Biaxial strain in the (001) plane and the in-plane stress of TiNbSiGe (Pmm2)

The task for TiNbSiGe (Pmm2) is to find the biaxial strain in the (001) plane that brings its in-plane stress to 5.99 GPa, within 0.70 GPa, using r2SCAN calculations in VASP. Only -2, -1, +1 and +2 % are available as settings for the runs.

The search starts at +1 %, which gives 3.22 GPa. Result too low at this point. It is known that more stretching needs more tensile stress. Following that, +2 % was tried and gave 5.98 GPa. That is within tolerance, so the search stops here.